The question is which biaxial strain in the (001) plane gives ScAl2 (cubic Laves) a volume per atom of 18.3 Å³, within 0.1 Å³. It was answered by calculations with WC in SIESTA. Calculations are available only at the following settings: 0, +1.5, +3 and +4.5 %.

The search begins at 0 %, which gives 17.9 Å³.

The value so far is too low. Since stretching a crystal usually gives it more volume, the next setting to try is +1.5 %, which gives 18.3 Å³. That meets the target within the tolerance, which ends the search after two runs.